At what pressure does the minimum direct gap of ZnCd2F6 (Immm) come to 3.23 eV, within 0.02 eV? This is answered by calculations with PBEsol, carried out in GPAW 26.7.0. All crystal structures in this set come from an earlier relaxation with rev-vdW-DF2. Within this data set, results can only be looked up at 0, 3, 6 and 12 GPa.

The first run, at 0 GPa, gives 3.01 eV. The search started at one end of the available settings. That first value is too low, so the remaining candidates all lie on one side, and 6 GPa comes next. Its result is 3.23 eV. The result is within the tolerance, so the search stops here.